Finding the pressure that gives ZrSe2 (CdI2 type) the mean nearest-neighbour distance we want

At which pressure does ZrSe2 (CdI2 type) reach a mean nearest-neighbour distance of 2.6683 Å, within 0.0020 Å? I worked this out with MACE-MPA-0+D3(BJ) calculations in MACE. Runs are possible at 0, 1.5, 3 and 4.5 GPa and at no setting in between.

The run at 0 GPa came first, with 2.6914 Å. With the current value too high, and given that pressure usually brings the atoms closer together, the sensible next step was 1.5 GPa. It produced 2.6797 Å.

Going by a straight line through the last two points, about 3.0 GPa should hit the target. The nearest setting, 3 GPa, gave 2.6696 Å. This lands close enough to the target of 2.6683 Å, and the search ended after three runs.

I have put every run mentioned above into the table below, listed in the order they were carried out.

\begin{tabular}{lr}
\hline
pressure (GPa) & mean nearest-neighbour distance (Å) \\
\hline
0 & 2.6914 \\
1.5 & 2.6797 \\
3 & 2.6696 \\
\hline
\end{tabular}